**A prescribed birefringence for BN (zinc blende) and the biaxial strain in the (111) plane required to reach it**

Calculations with PBEsol, performed with VASP 6.6.1, are used to establish at which biaxial strain in the (111) plane the birefringence of BN (zinc blende) comes to 0.00 within 0.01. The settings open to calculation are restricted to -1.5, 0, +1.5 and +3 %.

A first calculation is made at +3 %, giving -0.05.
A value that is too low was obtained in the first run, which used the end point of the range of settings. The remaining settings all lie on one side of it, and 0 % is taken next. It gives 0.00.
This is within the tolerance, and the search ends.